BaTiO3 (R3m): setting volume per atom by strain along [0001] under uniaxial stress

This search looks for the strain along [0001] under uniaxial stress at which the volume per atom of BaTiO3 (R3m) comes to 13.006 Å³, to within 0.030 Å³. PBEsol calculations, run in VASP. We can compute at -3, -1.5, 0, +1.5 and +3 %, and at no setting in between.

The starting run, at 0 %, yields 12.692 Å³.
Current result: too low. Because stretching a crystal usually gives it more volume, +1.5 % is the setting to try next. The run gives 12.838 Å³.
The last two runs put the target at about +3.2 % on a straight line. The closest setting, +3 %, gives 12.990 Å³.
This is within tolerance of the target, so the search ends.